We seek the strain along [001] under uniaxial stress at which SrCaAl2O6 (P4/mmm) has a volume per atom of 11.226 Å³, to within 0.006 Å³. The volume per atom is calculated with MACE-MPA-0 using MACE 0.3.16. Consider only -1.5, -0.75, 0, +0.75 and +1.5 %, since runs at any other setting are not possible here.

The run at 0 % returns 11.166 Å³. The value so far is too low. Since stretching a crystal usually gives it more volume, the next setting is +0.75 %. It gives 11.198 Å³. A linear estimate based on the last two runs gives about +1.41 %. At +1.5 %, the nearest available setting, the result is 11.230 Å³. The value is accepted. In total, three runs were made.

The complete sequence of runs is summarized below.

```
strain (%)	volume per atom (Å³)
0	11.166
0.75	11.198
1.5	11.230
```